Task: find the share of Al replaced by Sc that brings the mean nearest-neighbour distance of GaAl3N4 (Pm) to 1.9301 Å. The result may deviate by 0.0080 Å. We compute with PBE in VASP. Only the following settings can be computed: 0, 33.3, 66.7 and 100 %.

The first run is at 100 %. It gives 2.0796 Å. An extreme setting was tried first. The value there is too high. Only one direction is left open. Setting 33.3 % is run next. It yields 1.9274 Å. The target of 1.9301 Å is met within the tolerance. The search stops here.